Pressure needed to reach a target band gap in P4S5 (P2_1/m)

The task is to find the pressure at which P4S5 (P2_1/m) has a band gap of 2.029 eV, to within 0.010 eV. The calculations use PBEsol+D3(BJ) in GPAW. The crystal structures were relaxed beforehand with r2SCAN+D3(BJ), a different method from the one used for the values here. The data set covers the settings 0, 1, 2 and 3 GPa and no others.

The search starts at 0 GPa, and the value there is 2.131 eV. The search began at one boundary of the settings, where the value proved too high. Moving to the only side left, it tries 2 GPa and finds 1.939 eV. The last two results, joined by a straight line, reach the target at about 1.1 GPa. Taking the nearest available setting, 1 GPa, gives 2.027 eV. That result is close enough to the target of 2.029 eV, and no further runs are needed.

Each run mentioned above appears in the table below, listed in the order of execution.

| pressure (GPa) | band gap (eV) |
|---|---|
| 0 | 2.131 |
| 2 | 1.939 |
| 1 | 2.027 |